At which biaxial strain in the (100) plane does the volume per atom of ZrSnSe4 (Imma) reach 28.42 Å³, within 0.09 Å³? We answer this with MACE-MPA-0 calculations in MACE. Calculations exist for -1, 0, +1 and +2 % and for no other settings.

First run: 0 %, giving 28.21 Å³.

The current value is too low, and stretching a crystal usually gives it more volume. We therefore try +1 % and get 28.66 Å³. Neighbouring settings 0 % and +1 % bracket the target of 28.42 Å³. Neither result is close enough. The nearer one is 0 %, with 28.21 Å³. A straight line between them meets the target at about +0.5 %.